Searching crystals of two elements for a wanted value of Young's modulus

The exercise asked which of 9 crystals of two elements had a Young's modulus of 433.9 GPa, within 10.0 GPa. The Young's modulus was calculated with RPBE in VASP 6.6.1, one candidate at a time.

Each candidate's formation energy had been calculated earlier. The values were as follows.

| candidate | formation energy (eV/atom) |
|---|---|
| TiN (rock salt) | -1.544 |
| ZrN (rock salt) | -1.577 |
| LiGa2 (fluorite) | -0.023 |
| PbTe (rock salt) | -0.432 |
| SiC (zinc blende) | -0.272 |
| GeTe (rock salt) | -0.051 |
| GaP (zinc blende) | -0.414 |
| Si3Sn5 (P-43m) | 0.151 |
| HfN (rock salt) | -1.558 |

Earlier data on crystals of two elements showed a higher formation energy mostly paired with a lower Young's modulus. The next candidate was chosen with this in mind. For the first candidate, GeTe, the calculation gave 89.2 GPa. The last value fell short of the target, so TiN, with its lower formation energy of -1.544 eV/atom, was calculated next, giving 434.9 GPa. The result was within the tolerance of the target, which identified this crystal as the one sought.